I looked for a band gap of 0.61 eV, within 0.10 eV, among 14 crystals that contain silicon. Each candidate was calculated in turn, using WC in ABINIT 10.8.3. The structures were relaxed first, with PBE. These calculations used them as they were.

These are the known mean atomic masses of the candidates:

| candidate | structure | mean atomic mass (u) |
|---|---|---|
| HfTi2WSi4 | Pm | 71.30 |
| CoSi | rock salt | 43.51 |
| CoSi2 | fluorite | 38.37 |
| Si9SnC2 | P3 | 32.96 |
| CoSi | P2_13 | 43.51 |
| HfSiO4 | Cmmm | 45.10 |
| HfSiC2 | R3m | 57.65 |
| HfTa2WSi4 | Pm | 104.57 |
| HfSiC2 | P3m1 | 57.65 |
| Mg2SiGeN4 | Pc | 25.67 |
| Si2GeO6 | C2 | 24.98 |
| Si3Ge2Sn | P3m1 | 58.04 |
| Si4SnC5 | P3m1 | 29.11 |
| TiSiO4 | Cmmm | 23.32 |

Earlier results help here. For crystals that contain silicon, those with a higher mean atomic mass mostly show a smaller band gap. So the mean atomic mass guides the search.

TiSiO4 came first, with a result of 1.05 eV. The result was above the target. So I went to a higher mean atomic mass and chose Si4SnC5 (29.11 u). That gave 0.58 eV. That matches 0.61 eV within the tolerance. This is the one. It took two runs.